The question is at which strain along [001] under uniaxial stress the volume per atom of Nb2AsP3 (Cm) reaches 16.40 Å³, within 0.01 Å³. I answered it with PBEsol calculations in CP2K. The available settings for runs are -2.25, -1.5, -0.75 and 0 %, and no others.

I started at −2.25 %, which gives 16.28 Å³.

The value so far is too low. Since stretching a crystal usually gives it more volume, the next run was −1.5 %, which gave 16.34 Å³.

A linear estimate through the last two runs gives about −0.75 %. −0.75 % is the nearest setting there, with 16.40 Å³.

That is close enough to 16.40 Å³, so no further runs are needed.

Below is each run mentioned so far, in the sequence in which it was carried out.

```json
[
  {"strain (%)": -2.25, "volume per atom (Å³)": 16.28},
  {"strain (%)": -1.5, "volume per atom (Å³)": 16.34},
  {"strain (%)": -0.75, "volume per atom (Å³)": 16.40}
]
```